**Setting the density of states near the Fermi level of CoPdO2 (R-3m) by means of thickness of a film with (11-20) faces**

This section looks for the thickness of a film with (11-20) faces that gives CoPdO2 (R-3m) a density of states near the Fermi level of 0.546 states/eV per atom, within 0.010 states/eV per atom. All runs use PBE in VASP. Calculations are available only at 4.3, 5.7, 7.2 and 8.6 Å.

The first run is at 7.2 Å. It gives 0.569 states/eV per atom. This is above the target. A second point is needed to see the trend. At 8.6 Å the value is 0.539 states/eV per atom. The tolerance is met. The search took two runs in total.